A hunt through crystals that contain aluminium for a given minimum direct gap

Can one of 15 crystals that contain aluminium reach a minimum direct gap of 1.92 eV? A match within 0.10 eV counts. We test candidates one after another with rev-vdW-DF2, run in VASP. Earlier calculations supply one number per candidate: its volume per atom. The table gives these numbers.

```
candidate         volume per atom (Å³)
Al2SeS2 (P-3m1)                 22.370
AlGaB2N4 (P-6m2)                11.724
Al4B4AsN7 (Pmm2)                12.592
GaAlN2 (P3m1)                   10.550
AlB3P4 (Pmm2)                   17.298
AlBN2 (R3m)                      8.280
AlB3As2N2 (Pmm2)                13.631
Al2SeS (Cm)                     23.760
AlB3P2N2 (P-6m2)                13.408
YAl3B2N6 (Cm)                   10.681
AlBN2 (Pmma)                    11.671
AlGa5As6 (P3m1)                 23.317
AlS (R-3m)                      21.860
AlB7N8 (Amm2)                    9.343
AlIn7Se8 (Cm)                   29.395
```

The choice follows a trend seen in earlier results for crystals that contain aluminium. In these crystals, the minimum direct gap mostly falls as the volume per atom rises. A larger volume per atom usually means a smaller minimum direct gap.

First up is AlGa5As6, with a minimum direct gap of 0.33 eV. The result is below the target. We turn to a crystal with a smaller volume per atom: AlB3As2N2, at 13.631 Å³. Its result is 0.99 eV. Too low. AlBN2 (R3m) has a smaller volume per atom, namely 8.280 Å³, so it comes next. It gives 4.00 eV. A linear estimate points to a volume per atom near 11.978 Å³. The nearest remaining candidate is AlGaB2N4, with 11.724 Å³. Its result is 1.87 eV. The result is within the tolerance of the target value. This crystal is the answer.